There are 11 films with (11-20) faces to choose from. We look for one with an electron affinity of 4.667 eV, within 0.070 eV. The electron affinity is calculated with PBE in ABINIT, one candidate at a time. Previous calculations provide the band gap for all candidates. They are listed in the following table.

```
candidate          crystal structure    film  band gap (eV)
Mg2AsI(11-20)                    R3m  11.2 Å           1.24
AlGa2P3(11-20)                  P3m1   7.8 Å           1.34
Al2O3(11-20)                     R-3   9.7 Å           3.70
ScAl2P3(11-20)                 P-6m2   3.6 Å           0.50
AlB2P3(11-20)                   P3m1   3.4 Å           1.52
AlH3(11-20)                     R-3c   9.0 Å           1.98
AlGaB2N4(11-20)                 P3m1   7.2 Å           2.13
AlGa2B2P5(11-20)                 R3m   7.2 Å           0.97
In2AsP(11-20)                   P3m1   8.6 Å           1.20
Zn2Cd2HgS5(11-20)                R3m   4.1 Å           1.98
CaHCl(11-20)                P6_3/mmc   5.8 Å           2.84
```

Earlier results for films with (11-20) faces show a trend. Those with a larger band gap mostly have a smaller electron affinity. We use this to choose the next candidate.

First comes AlGa2P3(11-20). The calculated electron affinity is 4.176 eV. The last result is too low. We therefore try AlGa2B2P5(11-20), whose band gap of 0.97 eV is smaller. This gives 4.380 eV. Too low. We move to a smaller band gap and choose ScAl2P3(11-20) (0.50 eV). The result is 4.646 eV. The result is close enough to the target. This crystal is the answer.